Among 8 crystals that contain barium, which one has a minimum direct gap of 3.59 eV, within 0.07 eV? optB88-vdW calculations in VASP are run for one candidate at a time. Geometries were not relaxed here. They were taken from a relaxation with PBE.

For every candidate, the mean atomic mass is already known. It is listed below.

```
candidate                  mean atomic mass (u)
Ba2ZrTiO6 (P4/mmm)                           51
BaSnO3 (cubic perovskite)                    61
Ba2TiSnO6 (Pmm2)                             54
Ba2TiSnO6 (P4/mmm)                           54
Ba3Ti2SnO9 (P4/mmm)                          51
Ba2YInTe5 (Cmc2_1)                          124
BaCaZr2O6 (P4/mmm)                           46
Ba2TaBiO6 (Fm-3m)                            76
```

For crystals that contain barium, earlier results indicate that the minimum direct gap is mostly smaller where the mean atomic mass is higher. The search uses this to decide which candidate to try.

1. The search starts with Ba2TiSnO6 (P4/mmm). The result is 1.98 eV.
2. Too low. Next is a crystal with a lower mean atomic mass, BaCaZr2O6 at 46 u. Result: 3.59 eV.

This is the one that was looked for, with the target of 3.59 eV met.